Selecting among crystals of four elements by effective hole mass

To find a crystal with an effective hole mass of 1.110 mₑ within 0.100 mₑ among 11 crystals of four elements, candidates are calculated one after another with r2SCAN+rVV10 in the unnamed plane-wave code. The table below lists the band gap of every candidate, taken from earlier calculations.

| candidate | structure | band gap (eV) |
|---|---|---|
| ZrTiCo2P2 | P-4m2 | 1.28 |
| SrSc2HfO6 | Imm2 | 4.41 |
| MgZnSn2O4 | P4mm | 1.57 |
| RbKAl2Cl8 | Cmmm | 4.44 |
| Hg2Pb2SeS3 | R3m | 0.83 |
| Zn2AlInO5 | P6_3/mmc | 2.11 |
| AlGaAg2S4 | Ama2 | 0.61 |
| ZrTiCo2Sb2 | P-4m2 | 1.12 |
| CoMoTeO6 | P2_12_12 | 1.57 |
| MgHfAl2O6 | P4/mmm | 2.88 |
| YBi3Se2O4 | Amm2 | 1.87 |

Earlier results show a trend among crystals of four elements: the band gap and the effective hole mass mostly rise together, so a larger band gap points to a larger effective hole mass. The candidates are chosen accordingly.

1. The search opens with CoMoTeO6, at 5.899 mₑ.
2. The value is too high, which points to a smaller band gap. The next candidate, AlGaAg2S4 at 0.61 eV, gives 0.602 mₑ.
3. A linear estimate from the last two results places the target near a band gap of 0.70 eV. The closest remaining candidate is Hg2Pb2SeS3 (0.83 eV), which yields 0.628 mₑ.
4. This is too low, so a crystal with a larger band gap is next: ZrTiCo2P2, with 1.28 eV. It gives 1.053 mₑ.

With this result the crystal sought is found, and no further candidates are examined.